Calculations with rSCAN in GPAW are made for one candidate at a time, to find which of 13 crystals that contain selenium has an effective hole mass of 0.39 mₑ within 0.02 mₑ. Structures relaxed previously with r2SCAN were used for these calculations. The candidates are listed below together with their band gap, taken from earlier calculations.

```
candidate            band gap (eV)
Al2CuPSe2 (I-4m2)            1.324
Ga2CdSe4 (I-4)               1.925
Mg2ZnCdSe4 (Cm)              1.961
TaCu3SeS3 (R3m)              1.973
NbCu3Se2S2 (Cmm2)            1.611
ZnIn2Te2Se2 (Fmm2)           0.804
LiScSe2 (I4_1/amd)           1.249
Al4Cu2AsPSe4 (C222)          1.215
Zn6TeSe3S2 (Pm)              1.449
Al2GeSe (I-42d)              1.528
Al2CuAsSe2 (I-4m2)           1.128
Cs3AuSe (P6_3/mmc)           2.027
Zn7HgTe7Se (Pm)              0.982
```

Earlier results for crystals that contain selenium show that a larger band gap mostly goes with a larger effective hole mass. This is used to guide the choice.

TaCu3SeS3 is calculated first and yields 0.75 mₑ. The value lies above the target. The next candidate, Ga2CdSe4, has a smaller band gap (1.925 eV) and yields 0.36 mₑ. Too low a value is obtained, so the search moves to a larger band gap. For Mg2ZnCdSe4, with 1.961 eV, the result is 0.39 mₑ. Mg2ZnCdSe4 meets the target with 0.39 mₑ, after three runs.